The question is at which share of In replaced by Sc the volume per atom of InN (rock salt) reaches 11.26 Å³, within 0.07 Å³. Calculations with PET-MAD-S 1.6 in UPET answer it. No settings other than 0, 25, 50, 75 and 100 % were accessible to the calculations.

The first run, at 0 %, gives 12.59 Å³. The value from the first run, made at an extreme setting, exceeds the target. With the search thus confined to one side, 25 % follows and gives 12.27 Å³. Since the last step fell short in the right direction, the next run goes on to 50 % and gives 11.98 Å³.

Continuing in the same direction, the run at 75 % gives 11.66 Å³. The step moved toward the target without reaching it. Going further, to 100 %, gives 11.23 Å³. With this value inside the tolerance, no further runs are needed.

The following table gives all runs in the order of their execution.

```
share replaced (%)  volume per atom (Å³)
0                                  12.59
25                                 12.27
50                                 11.98
75                                 11.66
100                                11.23
```